**Adjustment of biaxial strain in the (0001) plane to reach a target volume per atom in Ga3InTe4 (P3m1)**

To establish the biaxial strain in the (0001) plane that gives Ga3InTe4 (P3m1) a volume per atom of 31.4 Å³, within 0.1 Å³, a series of PBE+D3(BJ) calculations is run in GPAW. Calculations are available only at 0, +1, +2 and +3 %.

Initially, a run is made at 0 %. It returns 31.0 Å³.

The value obtained so far is too low. Since stretching a crystal usually gives it more volume, the next setting is +1 %, which gives 31.4 Å³.

The result meets the target of 31.4 Å³ within the tolerance, so the search stops after two runs.